On the share of Na replaced by Li required for a given mean nearest-neighbour distance of Na2CO3 (C2/m)

For Na2CO3 (C2/m), the share of Na replaced by Li is sought at which the mean nearest-neighbour distance comes to 1.5514 Å, within 0.0040 Å. Each run is a calculation with r2SCAN in VASP 6.6.1. The set of settings at which calculations were possible is limited to 0, 50, 75 and 100 %.

Calculated at 0 %, the value is 1.6586 Å. A value that is too high at an extreme setting leaves only one direction open. Accordingly, 50 % was examined next, and it gave 1.5820 Å. The last two results, joined by a straight line, indicate a setting of about 70 %. The next run uses the closest available value, 75 %, and gives 1.5540 Å. This value meets the target of 1.5514 Å within the tolerance, so no further runs are required.

All of the calculations mentioned in the preceding paragraphs are summarised below in chronological order.

```
share replaced (%)  mean nearest-neighbour distance (Å)
0                                                1.6586
50                                               1.5820
75                                               1.5540
```